We search 9 films with (110) faces for an electron affinity of 4.6 eV, within 0.2 eV. One candidate is calculated at a time, with PBEsol in GPAW. Below is the band gap for each candidate. These values come from earlier calculations.

| candidate | crystal structure | film | band gap (eV) |
|---|---|---|---|
| Cs2NaScI6(110) | Fm-3m | 12.6 Å | 2.007 |
| Si2GeC(110) | I-42d | 3.5 Å | 0.680 |
| ScAlN2(110) | P4/mmm | 6.4 Å | 1.291 |
| NaLiAl2Se4(110) | C222_1 | 13.2 Å | 2.399 |
| KF(110) | rock salt | 11.3 Å | 4.806 |
| CaYAsS(110) | P4/mmm | 5.7 Å | 0.687 |
| HgS(110) | zinc blende | 16.7 Å | 0.280 |
| YAuSn(110) | half-Heusler | 4.7 Å | 0.382 |
| Rb4HCl3(110) | P4/mmm | 16.1 Å | 2.979 |

The search relies on a rule for films with (110) faces. From earlier results, those with a larger band gap mostly show a smaller electron affinity. Candidate 1 is ScAlN2(110), with a result of 2.3 eV. This is too low. So a crystal with a smaller band gap is next: HgS(110), with 0.280 eV. It gives 5.3 eV. A linear estimate from the last two results gives a band gap of about 0.516 eV. The closest remaining candidate is YAuSn(110), at 0.382 eV. The result is 3.5 eV. After three runs, the search stopped without a hit. The expected range for the band gap is 0.280 eV to 0.382 eV. This follows from the results and the rule used to pick candidates. No untried candidate is inside this range. The best result was 5.3 eV, for HgS(110).